A density target and a screen of crystals of two elements

To find a crystal among 12 crystals of two elements with a density of 6.91 g/cm³ (within 0.50 g/cm³), I calculated candidates one at a time using PBE in VASP. Below is the mean atomic mass of each candidate, which is known in advance.

\begin{tabular}{lr}
\hline
candidate & mean atomic mass (u) \\
\hline
Cu3Pt (Pmmm) & 96 \\
Al5Co2 (P6\_3/mmc) & 36 \\
NiRu5 (P-6m2) & 94 \\
RuOs (C2/m) & 146 \\
CaMg (Imma) & 32 \\
WSe3 (P-42\_1m) & 105 \\
In2Ag (I4/mcm) & 113 \\
CuPd3 (Cmmm) & 96 \\
W2Mo (I4/mmm) & 155 \\
TaZn2 (P6\_3/mmc) & 104 \\
AlP (WC type) & 29 \\
CoAg (WC type) & 83 \\
\hline
\end{tabular}

Earlier results for crystals of two elements show that those with a higher mean atomic mass mostly have a higher density, which helps guide the choice. A first run on Cu3Pt yields 12.31 g/cm³. Too high. Moving to a lower mean atomic mass, the next candidate is Al5Co2 at 36 u, giving 4.34 g/cm³. The value falls short, so the choice falls on CoAg, which has a higher mean atomic mass of 83 u. It gives 9.47 g/cm³. Unfortunately the search came up empty. What I have so far, combined with the rule used to pick candidates, says the wanted mean atomic mass lies between 36 u and 83 u. None of the untried candidates falls in that range. Closest was CoAg, at 9.47 g/cm³.